### A step-by-step screen of crystals of space group R3m that contain platinum for a wanted density of states near the Fermi level

The task is to pick out, from 8 crystals of space group R3m that contain platinum, one that has a density of states near the Fermi level of 0.43 states/eV per atom within 0.01 states/eV per atom. We calculate the density of states near the Fermi level for a single candidate at a time with PBE, run in FLEUR MaX-R8.1. Before calculating anything, we collect the known mean atomic mass of every candidate in a table.

\begin{tabular}{lr}
\hline
candidate & mean atomic mass (u) \\
\hline
Ga2Cu2Pt & 92 \\
AlNiPtIr & 118 \\
In3Pt2Sn & 142 \\
Hg3Pt2Sn & 185 \\
PdPtTe2 & 139 \\
AlCu3Pt & 83 \\
Al2Cu2Pt & 75 \\
Ni3PtSn4 & 106 \\
\hline
\end{tabular}

For crystals of space group R3m that contain platinum, earlier results suggest that a higher mean atomic mass usually goes together with a higher density of states near the Fermi level. This gives us a useful hint about which candidate to try next. A first calculation for AlNiPtIr gives 0.99 states/eV per atom. The result is too high. Following our rule, we turn to Al2Cu2Pt, which has a lower mean atomic mass of 75 u, and obtain 0.40 states/eV per atom. Estimate by straight line: mean atomic mass ≈ 77 u. Next AlCu3Pt (83 u): 0.39 states/eV per atom. The rule of thumb did not work for AlCu3Pt, whose result lies further from the target. The mean atomic mass is evidently not the whole story, and we keep searching. To bring the value up toward the target, we pick a crystal with a higher mean atomic mass, namely Ga2Cu2Pt with 92 u. It yields 0.42 states/eV per atom. This crystal therefore meets the target of 0.43 states/eV per atom within the tolerance, and the search stops after four runs.